The question here is at which biaxial strain in the (10-10) plane the mean nearest-neighbour distance of SiO2 (P6_222) reaches 1.6292 Å, within 0.0008 Å. We answer it with MACE-MPA-0 calculations in MACE. Only a fixed set of settings is available for runs, namely -2, -1, 0, +1 and +2 %.

We start at 0 % and get 1.6222 Å.

The value so far is too low. Since stretching a crystal usually moves its atoms apart, the next setting to try is +1 %, and it gives 1.6258 Å.

Drawing a straight line through the last two results puts the target near +1.9 %. We run the closest setting, +2 %, and get 1.6296 Å.

This is close enough to the target of 1.6292 Å, which ends the search after three runs.